Adjustment of the electron affinity of Cd4Te3Se (R3m) by variation of thickness of a film with (11-20) faces

Calculations with PBE in Quantum ESPRESSO were used to establish at which thickness of a film with (11-20) faces the electron affinity of Cd4Te3Se (R3m) comes to 4.215 eV, with a tolerance of 0.030 eV. Of all conceivable settings, runs are possible only at 4.6, 6.9, 9.2 and 11.5 Å.

The first setting tested was 4.6 Å, giving 3.595 eV. A value that was too low was obtained with the first run, which used an extreme setting. Settings on one side only are left to be tried. 9.2 Å was run next and yielded 4.091 eV.

Since the target was approached but not reached, the setting was taken further to 11.5 Å, where 4.198 eV was obtained. This is within the tolerance of the target, and the search was ended after three runs.